This search looks for the pressure that gives AlCo (CsCl type) a volume per atom of 10.92 Å³. The tolerance is 0.03 Å³. Each run uses PBEsol in VASP. The search is limited to 0, 3, 6 and 12 GPa. Runs cannot be made at any other setting.

A first calculation at 0 GPa gives 11.24 Å³.

The value so far is too high. It is known that pressure lowers the volume per atom. The next setting is therefore 6 GPa. It gives 10.92 Å³. The result meets the target of 10.92 Å³ within the tolerance. The search stops after two runs.